# Determination of the strain along [001] under uniaxial stress at which Al3Ga5N8 (Cm) attains a given uniaxial stress

For Al3Ga5N8 (Cm), the uniaxial stress depends on the strain along [001] under uniaxial stress. The aim is to find the setting that gives -2.66 GPa within a tolerance of 0.50 GPa, and PBEsol calculations in VASP 6.6.1 are used for this. Only a limited set of settings is available for the calculations, namely -2, -1, +1 and +2 %.

The first run, at +1 %, gives 2.58 GPa. The next setting is fixed by the observation that more stretching needs more tensile stress. As the present value is too high, the run is made at -2 %. It gives -5.00 GPa.

The linear estimate from the last two runs is about -1.1 %. Since -1 % is the nearest available setting, it is chosen, and it gives -2.51 GPa. The target of -2.66 GPa is thus met within the tolerance, and the search is complete after three runs.